The candidates are 11 crystals that contain gallium. The goal is a formation energy of -0.453 eV/atom, within 0.020 eV/atom. Each candidate is calculated separately with SevenNet-0+D3(BJ) in SevenNet.

Earlier calculations give the volume per atom for every candidate. They are listed below.

```
candidate      structure  volume per atom (Å³)
Ga2In2TeSe3         P3m1                 28.39
Ga4TeSeS2           P3m1                 24.23
Mg2GaAgSe4         I-42m                 25.35
SrCa2Ga3Ge3H3         R3                 17.52
YAlGaN3             I4mm                 11.24
AlGaIn2O6          P-6m2                 11.42
AlGaInN3              Cc                 12.31
AlGa3In2N6          P31m                 12.62
Ga8Se7S             P3m1                 24.38
Ga5Sb4As            Imm2                 27.45
GaCuSe2            I-42d                 21.68
```

Among crystals that contain gallium, a larger volume per atom mostly goes with a higher formation energy. The search uses this to choose the next candidate.

AlGa3In2N6 is calculated first. It gives -0.535 eV/atom. The value is too low. SrCa2Ga3Ge3H3 is calculated next, because its volume per atom of 17.52 Å³ is larger. The result is -0.519 eV/atom. The result lies below the target. The search moves to a larger volume per atom. The next candidate is GaCuSe2, with 21.68 Å³. It yields -0.449 eV/atom. The sought crystal has been found. No further candidates are checked.